Finding the biaxial strain in the (001) plane at which AlAs (zinc blende) reaches a set density

The task is to find the biaxial strain in the (001) plane at which AlAs (zinc blende) has a density of 3.86 g/cm³, to within 0.01 g/cm³. I use GFN1-xTB in tblite for the runs. In this workflow I am limited to the settings -1.5, -0.75, 0, +0.75 and +1.5 %.

My first run is at 0 % and gives 3.90 g/cm³. So far the result has been too high. Stretching a crystal usually lowers its density, which is why I chose +0.75 % for the next run. The result was 3.88 g/cm³. From the last two runs, a linear estimate gives roughly +1.50 %. I use +1.5 %, as close as the settings allow, and get 3.86 g/cm³. At +1.5 %, the result is 3.86 g/cm³, which meets the target. The search took three runs.